Adjustment of pressure to reach the required band gap of ZnTe (zinc blende)

For ZnTe (zinc blende), the pressure was sought at which the band gap equalled 1.165 eV to within 0.020 eV. All runs used PBE in VASP 6.6.1. No runs could be made outside the settings 0, 1, 2 and 4 GPa.

Run one was done at 0 GPa and gave 1.072 eV. The search started from an end setting, where the value was found to be too low. This left settings on one side only. 2 GPa followed and yielded 1.266 eV. A straight-line estimate through the last two results gave roughly 1.0 GPa. Rounded to the nearest available setting, 1 GPa, this yielded 1.173 eV. That value lay within the tolerance, and the search was closed.

All runs from the steps above were collected in the table below, earliest first.

```json
[
  {"pressure (GPa)": 0, "band gap (eV)": 1.072},
  {"pressure (GPa)": 2, "band gap (eV)": 1.266},
  {"pressure (GPa)": 1, "band gap (eV)": 1.173}
]
```